Which of 12 crystals that contain indium has a minimum direct gap of 1.095 eV, within 0.050 eV? The minimum direct gap is determined for one candidate at a time with CP2K 2026.2 using LDA.

Listed below is the known mean atomic mass of each candidate crystal.

```
candidate,mean atomic mass (u)
YSc6InN8 (C2/m),36.59
Al2InAsP2 (P3m1),50.94
Y2ScInN4 (P2/m),49.20
GaIn4P5 (Imm2),68.39
GaInO3 (R32),46.51
AlIn2P3 (P3m1),58.26
Sc3In2N5 (C2/m),43.45
Al2InBN4 (P3m1),29.45
InBiSe3 (C2/m),112.14
Sc3AlInN5 (R3m),34.67
Ga2InN3 (P-3m1),49.38
InSb3S6 (R3m),67.25
```

The choice of candidates was guided by earlier results for crystals that contain indium, in which a higher mean atomic mass is mostly accompanied by a smaller minimum direct gap.

Ga2InN3 is taken as the first candidate and yields 1.167 eV. Too high a result leads next to Al2InAsP2, whose mean atomic mass of 50.94 u is higher, and the calculation gives 1.088 eV. As this result meets the target within the tolerance, this crystal is the one being looked for, and the search was complete after two runs.